For ZrAg5Sn2 (Pmm2), the biaxial strain in the (100) plane that gives an in-plane stress of -3.246 GPa, within 0.300 GPa, is sought with PBEsol calculations in VASP. Runs can be made at -2, -1, +1 and +2 % and at no other settings.

Starting at +1 % gives 1.481 GPa. The current value is too high. As more stretching needs more tensile stress, the search steps to -1 % and obtains -1.652 GPa. On a straight line through the last two points, the target lies at about -2.0 %. A run at the nearest setting, -2 %, gives -3.409 GPa. That is close enough to -3.246 GPa, within tolerance, so no further run is made.